The transverse speed of sound is to be calculated with MACE-MPA-0+D3(BJ) in MACE, one crystal at a time, until one of 9 crystals of space group P4/mmm is found with a value of 2.464 km/s, within 0.070 km/s.

The following values of volume per atom come from earlier calculations on the candidates.

| candidate | volume per atom (Å³) |
|---|---|
| Na2TaNbO6 | 12.570 |
| KLaHf2O6 | 13.800 |
| Ti2SnPbO6 | 12.190 |
| K2PtI4 | 41.513 |
| Ba2ZrSnO6 | 14.783 |
| KLaHfSnO6 | 13.680 |
| NaLaTi2O6 | 11.743 |
| La2ZnSiO6 | 11.290 |
| Sr2InSbO6 | 13.925 |

In earlier results for crystals of space group P4/mmm, those with a larger volume per atom mostly had a lower transverse speed of sound. This trend is used to decide which candidate to try next.

The first run is for La2ZnSiO6 and gives 3.685 km/s. The result lies above the target, which points to a larger volume per atom. The next candidate is Ba2ZrSnO6, with 14.783 Å³, and it gives 3.636 km/s. The value is too high. We move to a larger volume per atom and take K2PtI4 (41.513 Å³), which gives 1.235 km/s. The search ends here without a match. From the results so far and the rule that guided the search, the wanted crystal should have a volume per atom between 14.783 Å³ and 41.513 Å³, but none of the untried candidates falls in that range. The closest result was that of Ba2ZrSnO6, with 3.636 km/s.